## Search over strain along [001] under uniaxial stress for a given volume per atom of ZrTiN2 (P4/mmm)

The aim is to find the strain along [001] under uniaxial stress at which the volume per atom of ZrTiN2 (P4/mmm) reaches 10.59 Å³, within 0.01 Å³. This is determined from PBEsol calculations in GPAW. No runs can be made at settings other than -1.5, -1, -0.5 and 0 %.

The initial run is at 0 %. It gives 10.67 Å³. The next run uses −1 % and gives 10.59 Å³. It was chosen because the value so far is too high and stretching a crystal usually gives it more volume. The result lies close enough to the target of 10.59 Å³, so no further run is needed.